This section describes a search for the biaxial strain in the (010) plane at which the calculated density of Sc2Pt3Si2 (Pbam) equals 10.90 g/cm³ within 0.02 g/cm³. All runs used PET-OMAD-S as implemented in UPET. Runs are available at 0, +0.75, +1.5 and +2.25 % and at no other settings.

A calculation at +1.5 % gives a value of 10.79 g/cm³. Because stretching a crystal usually lowers its density, a result that is too low points towards 0 %. The calculation at that setting gives 11.01 g/cm³.

From the last two runs, a linear estimate puts the target at approximately +0.75 %. At +0.75 %, the closest available setting, the value is 10.90 g/cm³. With the target of 10.90 g/cm³ now matched within the tolerance, the search ends after three runs.